The question here is which strain along [100] under uniaxial stress brings the transverse strain of HfO2 (P4_2/nmc) to 0.5 %, with a tolerance of 0.1 %. The runs were done with PBEsol in the unnamed plane-wave code. The set of possible settings is limited to -1.6, -0.8, +0.8 and +1.6 %.

We start at +0.8 % and obtain −0.3 %.

The value so far is too low. Since a crystal that is stretched in one direction usually shrinks across it, the next run uses −1.6 %, which gives 0.6 %.

That is within the tolerance, which ends the search after two runs.

Interpolation between the runs gives about −1.333 % for exactly 0.5 %.